Using PBE in the unnamed code, we search for the thickness of a film with (10-10) faces that gives AlW2N (P6_3/mmc) a density of states near the Fermi level of 0.51 states/eV per atom, within a tolerance of 0.01 states/eV per atom. Only the settings 4.9, 7.4, 9.8 and 12.3 Å can actually be computed here.

The first run, at 9.8 Å, gives 0.53 states/eV per atom.

That is too high, and one run cannot tell us which way to go, so we try 7.4 Å next. It gives 0.63 states/eV per atom.

That step went the wrong way, so we try 12.3 Å, on the other side. It gives 0.51 states/eV per atom.

This is within the tolerance, and no further runs are needed.

For reference, every run from this section is collected in the following table, from first to last.

| thickness (Å) | DOS within 0.2 eV of the Fermi level (states/eV per atom) |
|---|---|
| 9.8 | 0.53 |
| 7.4 | 0.63 |
| 12.3 | 0.51 |